Finding the strain along [0001] under uniaxial stress that gives TaCo3 (R-3m) a target volume per atom

We look for the strain along [0001] under uniaxial stress at which TaCo3 (R-3m) has a volume per atom of 12.51 Å³, within 0.02 Å³, using MACE-MPA-0 calculations in MACE. Calculations are available only at the following settings: 0, +1.5, +3 and +4.5 %.

The first run, at 0 %, gives 12.19 Å³. The value so far is too low. Since stretching a crystal usually gives it more volume, the next run moves to +1.5 %, which gives 12.29 Å³. The last two runs, joined by a straight line, point to about +4.8 %. The run at +4.5 %, the nearest setting, gives 12.50 Å³. This lies within the tolerance of the target, so the search ends after three runs.